**Exercise: finding a target mean nearest-neighbour distance among crystals of four elements**

Which of 11 crystals of four elements has a mean nearest-neighbour distance of 2.12 Å, to within 0.03 Å? The mean nearest-neighbour distance is calculated for one candidate at a time, with PBEsol in VASP 6.6.1.

Each candidate is listed below together with its mean atomic mass, which is known in advance.

| candidate | structure | mean atomic mass (u) |
|---|---|---|
| Cr4CdCoO8 | F-43m | 36.24 |
| ScCuSi2O6 | C2/c | 26.07 |
| ZrHf2TiS8 | P-42m | 62.71 |
| SnPb2Se2S | I4mm | 120.52 |
| Ta8NiC4S8 | R-3m | 86.23 |
| TaNbAs2O10 | Pm | 41.69 |
| BaSr3Sn2O8 | Cm | 54.69 |
| La2ScRuO6 | P4/mmm | 51.98 |
| Zn3GaInO6 | R3m | 43.33 |
| Al10Ni3PtRh | Pm | 49.59 |
| TaVP2O10 | Amm2 | 32.42 |

Previous work on crystals of four elements shows that a higher mean atomic mass mostly comes with a larger mean nearest-neighbour distance, which gives us a sensible order in which to try the candidates.

First, ScCuSi2O6 is calculated, giving a mean nearest-neighbour distance of 1.68 Å.

The value lies below the target, and the next choice is therefore BaSr3Sn2O8, with a higher mean atomic mass of 54.69 u. Its result is 2.17 Å.

The last two results, joined by a straight line, point to a mean atomic mass near 51.77 u. We therefore try La2ScRuO6 (51.98 u), the nearest remaining candidate, and obtain 2.14 Å.

That is within the tolerance, so the search ends here after three runs.